Locating the share of Ni replaced by Fe at which ZnNi (P4/mmm) reaches a target lattice parameter c

This section determines the share of Ni replaced by Fe that gives ZnNi (P4/mmm) a lattice parameter c of 3.3743 Å, within 0.0070 Å, from PBEsol calculations in VASP 6.6.1. The available settings are limited to 0, 6.25, 12.5 and 25 %.

We start at 12.5 % and obtain 3.2455 Å. This is too low, and a single run does not show which way to go, so we add a run at 6.25 %. It gives 3.2348 Å. The change goes the wrong way, so the next run uses 25 %, on the other side, and gives 3.3780 Å. This satisfies the tolerance, and the search concludes.